Among 12 films that contain germanium, one with a work function of 4.331 eV, within 0.040 eV, is sought. The work function is calculated for one candidate at a time at the PBEsol level with the unnamed code. For each candidate, the mean nearest-neighbour distance obtained in earlier calculations is summarised in the table below.

| candidate | crystal structure | film | mean nearest-neighbour distance (Å) |
|---|---|---|---|
| Si2GeC(11-20) | P3m1 | 8.5 Å | 2.002 |
| HfTiSi3Ge(100) | C2 | 8.6 Å | 2.560 |
| GeN2(110) | Pa-3 | 9.9 Å | 1.583 |
| NiPdGe2(100) | Pmn2_1 | 8.8 Å | 2.375 |
| NiGe(100) | Pnma | 8.0 Å | 2.346 |
| WMoSi3Ge(010) | Amm2 | 4.6 Å | 2.528 |
| BaMgAgGe2(100) | I-4m2 | 9.0 Å | 2.746 |
| BaSrRh4Ge4(010) | C2/m | 6.3 Å | 2.572 |
| Fe3Ge2(11-20) | P-6m2 | 3.9 Å | 2.380 |
| Ti2Pt2SiGe(11-20) | R3m | 4.2 Å | 2.431 |
| SiGe2C(11-20) | P3m1 | 5.2 Å | 2.071 |
| TiTaSi2Ge2(100) | C2 | 4.2 Å | 2.536 |

The choice of candidates is guided by earlier results for films that contain germanium, in which those with a larger mean nearest-neighbour distance mostly show a smaller work function.

A value of 4.688 eV is obtained for Fe3Ge2(11-20), the first candidate. As the result is too high, BaSrRh4Ge4(010) is calculated next, its mean nearest-neighbour distance of 2.572 Å being larger. It yields 3.671 eV. From a straight line through the two most recent results, a mean nearest-neighbour distance of about 2.447 Å is expected to meet the target. Ti2Pt2SiGe(11-20) (2.431 Å) comes closest among those left and gives 4.231 eV. The search was concluded without a match. Based on the results obtained and the selection rule applied, the sought crystal is expected to have a mean nearest-neighbour distance between 2.380 Å and 2.431 Å, but no untried candidate falls within this interval. The closest result, 4.231 eV, was obtained for Ti2Pt2SiGe(11-20).